Setting the transverse speed of sound of Si (diamond) by adjusting the share of Si replaced by Ge

Target: a transverse speed of sound of 5.267 km/s for Si (diamond), within 0.100 km/s. The share of Si replaced by Ge is varied in PBE runs with VASP. The only available settings are 0, 12.5, 50 and 87.5 %.

The search starts at 50 %, which gives 3.853 km/s. That is too low, and one run does not show which way to go, so a second run follows at 12.5 %: 4.763 km/s. The step helped but was too small, so 0 % is tried next and gives 5.243 km/s. The result is within tolerance, which ends the search after three runs.